Calculations with r2SCAN in VASP serve to locate the thickness of a film with (110) faces at which AgGaS2 (I-42d) reaches a minimum direct gap of 1.885 eV, within 0.020 eV. Runs are possible at 6, 10, 14 and 18 Å only, so the answer has to be one of these settings.

The first run, at 6 Å, gives 2.367 eV. Starting at the edge of the range produced a result that was too high. The search therefore continues on the one remaining side with 10 Å, for which the calculation gives 2.137 eV. That step was in the right direction yet too small. Going further, to 14 Å, gives 2.006 eV. The last step went the right way but not far enough, so the next run is at 18 Å, further on. It gives 1.886 eV. Here the target of 1.885 eV is met within the tolerance, after four runs in total.